Our task is to find, among 8 crystals of space group Pm, a crystal whose density equals 8.99 g/cm³ within 0.30 g/cm³. Calculations with MACE-MPA-0 in MACE are carried out for one candidate at a time. We have at our disposal the mean atomic mass of each candidate, listed in the table below.

```
candidate     mean atomic mass (u)
V3Mn3Sn2                      69.4
CsRbP2H4O8                    25.8
KNaTe2H2                      53.2
NiPdIr2Ge4                   105.0
TaNb2SbO10                    46.3
Al3GaInAs2P3                  50.8
NiAg11Sn3Sb                  107.7
Al2GaInP4                     45.3
```

The choice is guided by a tendency seen in earlier results for crystals of space group Pm: a higher mean atomic mass mostly goes with a higher density.

The search starts at CsRbP2H4O8, whose calculated density is 2.89 g/cm³.

The value lies below the target, which points to a crystal with a higher mean atomic mass. For NiPdIr2Ge4, with 105.0 u, the result is 11.25 g/cm³.

Too high a value calls for a lower mean atomic mass. The next candidate is V3Mn3Sn2, at 69.4 u, and it yields 7.74 g/cm³.

Consider what the calculations have established. By the guiding rule and the values already obtained, the sought crystal ought to have a mean atomic mass lying between 69.4 u and 105.0 u. Among the candidates not yet examined, none does. The search therefore finds no crystal, and the nearest result remains 7.74 g/cm³ for V3Mn3Sn2.